# Share of Se replaced by Te as a means of setting the density of Cd4SeS3 (P3m1)

For Cd4SeS3 (P3m1), the share of Se replaced by Te is sought that yields a density of 5.16 g/cm³, with a tolerance of 0.01 g/cm³. Answers are obtained from Stillinger-Weber calculations carried out with LAMMPS 22 Jul 2025. In the present work, only the settings 0, 33.3, 66.7 and 100 % were accessible to calculation.

An initial calculation at 100 % yields 5.20 g/cm³. A result that is too high at the outermost setting leaves only one direction open. The subsequent run therefore used 33.3 %, for which the value was 5.12 g/cm³. A linear estimate from the last two runs gives about 67 %. The nearest setting that can be used is 66.7 %, yielding 5.16 g/cm³. With this result inside the tolerance, the search is complete after three runs in total.

All runs described above are collected in the table below, in chronological order.

| share replaced (%) | density (g/cm³) |
|---|---|
| 100 | 5.20 |
| 33.3 | 5.12 |
| 66.7 | 5.16 |